### The biaxial strain in the (10-10) plane at which MgZn4SeS4 (R3m) reaches a target mean nearest-neighbour distance

The task is to set the biaxial strain in the (10-10) plane so that the mean nearest-neighbour distance of MgZn4SeS4 (R3m) is 2.351 Å, give or take 0.001 Å. We use PBEsol calculations in VASP. Only the following settings are possible for the runs: -0.75, 0, +0.75 and +1.5 %.

The first run is at 0 %. It gives 2.344 Å.

The result was too low, so the setting had to change. From physics, stretching a crystal usually moves its atoms apart. This points to +0.75 %, which gave 2.350 Å. This is within the tolerance of the target, so the search ends.